Calculations with LDA (VASP) are used to find the strain along [110] under uniaxial stress that brings the volume per atom of ScN (rock salt) to 11.02 Å³, within 0.02 Å³. Calculations are available only at the following settings: -2.4, -1.2, 0, +1.2 and +2.4 %.

An initial run at 0 % gives 10.91 Å³. The result so far is too low. Given that stretching a crystal usually gives it more volume, +1.2 % is chosen next and yields 10.99 Å³.

The target is not yet reached, though the direction is correct. At +2.4 % the result is 11.07 Å³. The target of 11.02 Å³ falls between the results of the adjacent settings +1.2 % and +2.4 %, and neither result lies within the tolerance, so no setting qualifies. The best available is +1.2 %, giving 10.99 Å³. Interpolating linearly gives an estimate of about +1.6 %.